A search among crystals that contain lead for a specified maximum zone-centre phonon frequency without LO shift

Which of 15 crystals that contain lead has a maximum zone-centre phonon frequency without LO shift of 664.85 cm⁻¹, within 30.00 cm⁻¹? The maximum zone-centre phonon frequency without LO shift is calculated for one candidate at a time with PET-MAD-S 1.6 in UPET. The bulk modulus of each candidate is known from earlier calculations and is listed below.

```
candidate    structure  bulk modulus (GPa)
PtPb4             Ccce               39.17
CaPbF4          P2_1/m               52.66
Cd2PbSe2S        P-3m1               62.75
Zr10AlGaPb6      P-31m               90.62
SiGePb2O8         C2/m              197.15
KPb2PCl2         P-6m2               32.59
MgPbTeSe           R3m               46.38
HfSiGePbO8         P-1              220.74
SnPb6S7           R-3m               55.92
Ge2SnPb3          P3m1               42.10
Pd2Pb3           P-3m1               66.88
GeSnPb2            R3m               40.58
AlPd3Pb2          R-3m              104.98
Ge4SnPb3          P3m1               46.90
V2Pb2O7          Fd-3m              146.62
```

Previous calculations on crystals that contain lead show that a higher maximum zone-centre phonon frequency without LO shift is mostly found together with a higher bulk modulus. The next candidate is chosen with this in mind.

Cd2PbSe2S is calculated first. Its maximum zone-centre phonon frequency without LO shift is 221.61 cm⁻¹. The value lies below the target. Moving to a higher bulk modulus, the next choice is SiGePb2O8 (bulk modulus: 197.15 GPa), with the result 765.18 cm⁻¹. The value lies above the target. Moving to a lower bulk modulus, the next choice is V2Pb2O7 (bulk modulus: 146.62 GPa), with the result 649.92 cm⁻¹. After three runs, V2Pb2O7 is found to meet the target of 664.85 cm⁻¹, with 649.92 cm⁻¹.